This report tracks a search among 16 crystals that contain sulfur for a density of 5.34 g/cm³ within 0.20 g/cm³, using LDA in VASP, one candidate per run.

The mean atomic mass is available for all candidates:

| candidate | structure | mean atomic mass (u) |
|---|---|---|
| Zn5Cd2HgS8 | Pm | 63 |
| In4TeSe2S | R3m | 97 |
| Ta3Pb3SeS5 | P31m | 117 |
| CoS | NiAs type | 45 |
| KTiSeS | Pmm2 | 49 |
| Zr2TeSeS2 | P3m1 | 76 |
| NaTaSeS | P-6m2 | 79 |
| Sn2SeS3 | P3m1 | 69 |
| WMoSe2S2 | P-6m2 | 84 |
| Ba2SeS | P4/mmm | 96 |
| Ge2TeS | Cm | 76 |
| HfReSe2S2 | P-6m2 | 98 |
| MgCdSeS | R3m | 62 |
| CdHg2S3 | C222 | 102 |
| Sn3TeS2 | I4/mmm | 91 |
| CuS2 | Pnnm | 43 |

Among crystals that contain sulfur, a higher mean atomic mass has mostly gone with a higher density in earlier results, and the choice follows this.

1. We start with Zn5Cd2HgS8. Its density comes out as 5.07 g/cm³.
2. This is too low, so next is a crystal with a higher mean atomic mass: Sn2SeS3, with 69 u. It gives 5.05 g/cm³.
3. The result for Sn2SeS3 moved away from the target, against the rule of thumb, so mean atomic mass is not all that counts. The search continues. Since the value is too low, we pick Zr2TeSeS2, whose mean atomic mass is higher at 76 u. The result is 5.39 g/cm³.

This crystal is therefore the one looked for. Search complete after three runs.